Search among crystals that contain cadmium for a target formation energy

Among 13 crystals that contain cadmium, one with a formation energy of −0.439 eV/atom ± 0.080 eV/atom is to be found. revPBE calculations in SIESTA are made for one candidate at a time.

The table below gives the known mean atomic mass of every candidate.

| candidate | mean atomic mass (u) |
|---|---|
| TiCdSi2O7 (C2) | 29.9 |
| CdPbS2 (R-3m) | 95.9 |
| HfCdSi2O7 (C2) | 41.7 |
| GaInCdSe4 (I-4) | 87.5 |
| Mg2CdPb (F-43m) | 92.1 |
| In2CdSe4 (I-4) | 94.0 |
| Ga2CdSe4 (I-4) | 81.1 |
| LiY3Cd2Pd2 (R-3m) | 88.9 |
| Cd4Pb2TeS5 (P3m1) | 96.0 |
| Mg3CdO4 (Pm-3m) | 31.2 |
| CdSnSeS (Pmm2) | 85.5 |
| CdSi2SnO7 (C2) | 36.3 |
| Mn4CdO8 (C2/m) | 35.4 |

Among crystals that contain cadmium, a higher mean atomic mass has mostly been found together with a higher formation energy in earlier results. The choice of the next candidate was guided by this.

A first calculation for Mg2CdPb yields 0.028 eV/atom. The value lies above the target, and a candidate with a lower mean atomic mass is taken: Ga2CdSe4 (81.1 u), which gives −0.658 eV/atom. Following a straight line through the last two results, a mean atomic mass of about 84.6 u should fit. CdSnSeS, with 85.5 u, is the nearest remaining and gives −0.405 eV/atom. This crystal is therefore the one that was sought, and the search ends after three runs.